This section identifies which of 12 crystals of space group C2 has a density of 12.0 g/cm³, within 0.4 g/cm³. The density is calculated for one candidate at a time with r2SCAN in the unnamed plane-wave code. The following table gives the known mean atomic mass of every candidate.

```
candidate     mean atomic mass (u)
Pd5PtC2                      93.90
Cd2Ge2AsP3                   67.24
AlAgSiTe2Se2                 82.30
CdSi2SnO7                    36.30
Si3GeO8                      23.74
Ti2SiGeO8                    27.04
Ga3As2PO12                   32.33
Ga4Cu2P2SeS3                 53.59
BaSr2Sn3O6                   63.72
Na3LiNb4O12                  31.98
Hf6Ta2Si2GeC                131.14
Ga4Cu2P2Se3S                 61.41
```

The choice of candidates rests on a trend seen in earlier results for crystals of space group C2, where a higher mean atomic mass mostly comes with a higher density.

The initial calculation, for Hf6Ta2Si2GeC, yields 12.8 g/cm³. The value lies above the target. The search therefore moves to Pd5PtC2, with a lower mean atomic mass of 93.90 u, and obtains 11.8 g/cm³. The result matches the target of 12.0 g/cm³ within the tolerance, so this is the crystal that was looked for.